Finding the pressure at which Zr2TiVS8 (P-3m1) reaches a target lattice parameter a

The lattice parameter a of Zr2TiVS8 (P-3m1) depends on the pressure. Runs with SevenNet-0+D3(BJ) in SevenNet are used to find where it comes to 3.442 Å, within 0.006 Å. Runs can only be done at 0, 1, 2 and 4 GPa. Nothing in between is available.

The search begins at 1 GPa, with a result of 3.476 Å.
So far the result is too high. It is known that pressure usually shortens the lattice parameters. This points to 2 GPa as the next setting, and it gives 3.460 Å.
Joining the last two results by a straight line gives about 3.1 GPa for the target. At 4 GPa, the nearest setting, the result is 3.430 Å.
Settings 2 GPa and 4 GPa are neighbours, and their results enclose 3.442 Å. Both miss the tolerance. The best available choice is 4 GPa, giving 3.430 Å, while a straight line between the two results crosses the target at about 3.2 GPa.